We want to find the thickness of a film with (10-10) faces at which AlN (wurtzite) has a minimum direct gap of 2.60 eV, give or take 0.01 eV. The runs use optB86b-vdW in VASP. The structures used here were relaxed beforehand with r2SCAN. You can choose from 8.1, 10.8, 13.6 and 16.3 Å. Other settings cannot be run.

We start at 13.6 Å and get 2.80 eV.

That is too high, and one run does not tell us which way to go, so we try 16.3 Å next. It gives 2.84 eV.

The last step went the wrong way, so we turn around and try 10.8 Å, on the other side. It gives 2.72 eV.

The last step went the right way but not far enough, so we go further, to 8.1 Å. It gives 2.60 eV.

The result falls within the tolerance, which completes the search.